Search for the shear strain between [001] and [100] that gives GaAuGeSe4 (I-4) the wanted band gap

Here the question is at what shear strain between [001] and [100] the band gap of GaAuGeSe4 (I-4) comes to 1.211 eV within 0.009 eV, and it is answered by HSE06@PBE calculations run in GPAW. For every crystal, the structure entering these calculations had first been relaxed with PBE. Only the settings 0, +2.25, +4.5 and +6.75 % were accessible in the calculations.

At 0 %, the initial value is 1.247 eV.

At the outermost setting the value already exceeded the target, which leaves settings on one side only. Of these, +4.5 % is run next, with a result of 1.188 eV.

The linear estimate based on the last two runs is about +2.7 %. Running at the nearest available setting, +2.25 %, yields 1.231 eV.

Although 1.211 eV falls between the results for the neighbouring settings +2.25 % and +4.5 %, neither comes within the tolerance. Of the two, +2.25 % is closer, giving 1.231 eV. Interpolating linearly between them places the target at about +3.3 %.